**Worked exercise: searching crystals of space group Fm-3m for a given minimum direct gap**

Calculations with optB88-vdW in VASP 6.6.1, one candidate at a time, are used to find which of 9 crystals of space group Fm-3m has a minimum direct gap of 2.5 eV, within 0.1 eV.

Before the search, we gather the volume per atom of each candidate from earlier calculations into a table.

```
candidate  volume per atom (Å³)
Ba2YSbO6                  15.18
K3As                      32.46
K3Sb                      37.04
Ba2LuSbO6                 14.87
Li3Bi                     18.72
Ba2LaSbO6                 16.45
Li3As                     14.34
Li3Sb                     17.51
K3Bi                      38.92
```

Among crystals of space group Fm-3m, a larger volume per atom mostly goes with a smaller minimum direct gap, according to earlier results. This helps us choose the next candidate.

Our first choice is Ba2YSbO6, which gives 3.7 eV.

This is too high, so we turn to a crystal with a larger volume per atom: Li3Bi, with 18.72 Å³. It gives 1.2 eV.

A straight line through the last two results puts the target at a volume per atom of about 16.88 Å³. Of the remaining crystals, Ba2LaSbO6 comes nearest (16.45 Å³), and it gives 4.0 eV.

The linear estimate from the last two results is a volume per atom of about 17.67 Å³. We take Li3Sb, whose volume per atom of 17.51 Å³ is nearest, and obtain 2.5 eV.

We have found the crystal we were looking for, which ends the search.